Among 14 crystals that contain gallium, one with an effective hole mass of 0.347 mₑ, within 0.030 mₑ, is sought. Calculations use GLLB-SC in GPAW, for one candidate at a time. These calculations start from structures relaxed beforehand with PBEsol. Earlier calculations give the band gap of each candidate. The table lists these values.

| candidate | band gap (eV) |
|---|---|
| MgGa2GeN4 (I-4) | 3.5 |
| Al3GaAsP3 (Cm) | 2.5 |
| Ga5InN6 (Cm) | 2.4 |
| AlGaIn2O6 (R3) | 4.3 |
| Ga2InP3 (P3m1) | 1.9 |
| Al3GaP4 (P-43m) | 2.8 |
| GaAlN2 (R3m) | 4.4 |
| AlGa2As3 (I-4m2) | 1.6 |
| AlGa2InAs4 (P-4m2) | 1.0 |
| Al5GaN6 (P3m1) | 5.4 |
| GaN (wurtzite) | 3.2 |
| Ga2AsP (Cm) | 1.7 |
| Ga3InP4 (P-43m) | 2.1 |
| GaBSbP (P3m1) | 1.1 |

Among crystals that contain gallium, earlier results link a larger band gap to a larger effective hole mass in most cases. This guides the search.

First comes AlGaIn2O6. Its result is 2.031 mₑ. The value exceeds the target. A smaller band gap is called for. AlGa2InAs4 has 1.0 eV and gives 0.132 mₑ. By a straight line through the last two results, the target needs a band gap of about 1.4 eV. We pick AlGa2As3, whose band gap of 1.6 eV is closest. It gives 0.170 mₑ. The result is too low. We turn to a larger band gap and choose Ga3InP4 (2.1 eV). It yields 0.241 mₑ. The last two results suggest, on a straight line, a band gap of about 2.8 eV. So Al3GaP4 comes next, with 2.8 eV. It gives 0.355 mₑ. The crystal matches the target within the tolerance. The search ends.